### Finding the pressure that gives VW4N5 (I4/m) a chosen lattice parameter c

We searched for the pressure that gave VW4N5 (I4/m) a lattice parameter c of 4.222 Å, within 0.001 Å. The calculations used PBEsol in VASP 6.6.1. The answer had to come from runs at 0, 1.5, 3 and 4.5 GPa. Those were the only settings allowed.

At 0 GPa, the first run gave 4.228 Å. So far the result was too high. It is known that pressure usually shortens the lattice parameters. That pointed to 3 GPa as the next setting. The run gave 4.218 Å. We drew a straight line through the last two results. It hit the target near 1.8 GPa. We ran the closest setting, 1.5 GPa, and got 4.223 Å. That met the tolerance. The search was over after three runs.